The question here: at what biaxial strain in the (110) plane does the volume per atom of MnCu2SnS4 (I-42m) reach 21.04 Å³, within 0.04 Å³? We answer it with MACE-MPA-0 calculations in MACE 0.3.16. Calculations can be done at 0, +1, +2 and +3 % and at no other settings.

At 0 %, the first result is 20.60 Å³. So far the result is too low. We know that stretching a crystal usually gives it more volume. That points us to +2 %, and this run gives 21.07 Å³. That is within the tolerance, so the search ends here after two runs.